Which of 12 crystals that contain lanthanum reaches a density of states at the Fermi level of 0.212 states/eV per atom, within 0.020 states/eV per atom? Candidates are calculated one after another with PBE in Quantum ESPRESSO. The table gives the known mean atomic mass of every candidate.

\begin{tabular}{lrr}
\hline
candidate & structure & mean atomic mass (u) \\
\hline
LaNbSi2 & Pmn2\_1 & 72.00 \\
LaB6 & Pm-3m & 29.11 \\
LaAuO2 & P-6m2 & 91.97 \\
LaY2TiO6 & P3m1 & 46.06 \\
La3ScAg4 & Im-3m & 111.65 \\
LaTiO3 & I4/mcm & 46.95 \\
LaB5C & P4mm & 29.28 \\
LaFeBiO & P4/nmm & 104.93 \\
LaCuO2 & P3m1 & 58.61 \\
La2ZnNiS6 & R-3 & 59.43 \\
LaAgO2 & P-6m2 & 69.69 \\
La2ZnNiSe6 & R-3 & 87.57 \\
\hline
\end{tabular}

Earlier results for crystals that contain lanthanum mostly pair a higher mean atomic mass with a higher density of states at the Fermi level. The next candidate is chosen on that basis. Starting with LaTiO3, the calculated density of states at the Fermi level is 0.505 states/eV per atom. LaB6 follows, chosen for its lower mean atomic mass of 29.11 u. Result: 0.131 states/eV per atom. From a straight line through the last two points, the target lies at a mean atomic mass of roughly 32.97 u. LaB5C, with 29.28 u, comes closest and gives 0.222 states/eV per atom. That meets the target within the tolerance. This crystal is the one sought, and the search ends here.